### Searching crystals of four elements for a wanted band gap

The question was which of 8 crystals of four elements had a band gap of 2.118 eV, within 0.100 eV. We calculated the band gap one candidate at a time, with r2SCAN in VASP.

Each candidate had a formation energy from previous calculations. These values are listed below.

```
candidate,structure,formation energy (eV/atom)
RbCa4AsO3,P-6m2,-2.12
Ba2ScTaO6,Fm-3m,-3.51
YGa2BN4,P3m1,-0.58
Sc2TaBiO8,I-4,-2.78
BaSrCdP2,Cmc2_1,-1.11
MgZn5Cd2O8,Pm,-1.67
La3Y3Nb2O14,C2,-3.66
Ti2CoPtSi4,Pm,-0.48
```

We relied on a trend seen in crystals of four elements. Where the formation energy was higher, the band gap was mostly smaller. The next candidate was picked on that basis. RbCa4AsO3 was calculated first. The band gap was 1.712 eV. The result was below the target. We chose Sc2TaBiO8, whose formation energy was lower at -2.78 eV/atom. It gave 2.032 eV. That result lay within the tolerance. This was the crystal looked for, found after two runs.